For AlGaIn2O6 (P-6m2), which biaxial strain in the (0001) plane brings the minimum direct gap to 1.832 eV, give or take 0.005 eV? We find out by running PBEsol in CP2K 2026.2. Calculations can be done at -0.5, 0, +0.5 and +1 % and at no other settings.

Starting at 0 %, we obtain 1.899 eV. That is too high, and one run cannot tell us which way to go, so we try -0.5 % next. It gives 1.937 eV. The last two runs, joined by a straight line, point to roughly +0.88 %. We take +1 %, the nearest option, which gives 1.833 eV. This lands close enough to 1.832 eV, and we stop.